We wish to determine the pressure for which LaZn2 (P6/mmm) has a Fermi velocity of 4.390 ×10⁵ m/s, allowing a tolerance of 0.030 ×10⁵ m/s. Each trial is a calculation with PBE, carried out in CP2K. The structures on which these results rest had been relaxed with PBEsol beforehand. Runs may be carried out at 0, 1, 2, 3 and 4 GPa, and at no other settings.

A first calculation at 3 GPa gives a value of 4.743 ×10⁵ m/s.

The value exceeds the target, but one run does not tell us which way to proceed. We therefore try 2 GPa, which gives 4.574 ×10⁵ m/s.

A linear estimate from the last two results places the target near 0.9 GPa. We therefore run at 1 GPa, the nearest setting available, and obtain 4.394 ×10⁵ m/s.

This value is close enough to 4.390 ×10⁵ m/s, and the search is complete after three runs.

We now collect the runs described above in a single table, keeping the order in which they were made.

```
pressure (GPa)  mean Fermi velocity (×10⁵ m/s)
3                                        4.743
2                                        4.574
1                                        4.394
```